We're looking among 11 crystals that contain silicon for one with a band gap of 6.66 eV, to within 0.10 eV. We work through them one by one, using PBE0@PBE in GPAW 26.7.0. The geometries come from an earlier relaxation with r2SCAN.

Here's the mean atomic mass of each candidate, which we already know:

```json
[
  {"candidate": "SiGe2Sn3N8 (Pm)", "mean atomic mass (u)": 45.82},
  {"candidate": "Si3GeO8 (P-4m2)", "mean atomic mass (u)": 23.74},
  {"candidate": "ZrSiGe2O8 (Pm)", "mean atomic mass (u)": 32.71},
  {"candidate": "SnSiO4 (Pmma)", "mean atomic mass (u)": 35.13},
  {"candidate": "Si3SnO8 (P-4m2)", "mean atomic mass (u)": 27.58},
  {"candidate": "Hf2SiSnO8 (Imm2)", "mean atomic mass (u)": 52.65},
  {"candidate": "ZrSi2GeO8 (P3)", "mean atomic mass (u)": 29.00},
  {"candidate": "HfSiGe2Sn4O16 (Fmmm)", "mean atomic mass (u)": 45.11},
  {"candidate": "Hf2Si2SO7 (Cm)", "mean atomic mass (u)": 46.43},
  {"candidate": "Si3Ge2SnN8 (C2)", "mean atomic mass (u)": 32.88},
  {"candidate": "HfSi3Ge2N8 (C2)", "mean atomic mass (u)": 37.15}
]
```

Here's a helpful pattern: among crystals that contain silicon, the mean atomic mass and the band gap tend to move in opposite directions. A higher mean atomic mass mostly means a smaller band gap.

First up is HfSiGe2Sn4O16: 3.98 eV.

This is too low. A crystal with a lower mean atomic mass is next. This is Si3SnO8, with a mean atomic mass of 27.58 u. It gives 6.30 eV.

Fitting a straight line through the last two results, we'd want a mean atomic mass of roughly 24.86 u. Si3GeO8 comes closest among the rest at 23.74 u. It gives 7.52 eV.

So here's where we ended up after three runs. Going by the results and the rule we searched with, the crystal we want should have a mean atomic mass between 23.74 u and 27.58 u. None of the candidates we haven't tried falls in that window, though. The closest we got was Si3SnO8, at 6.30 eV.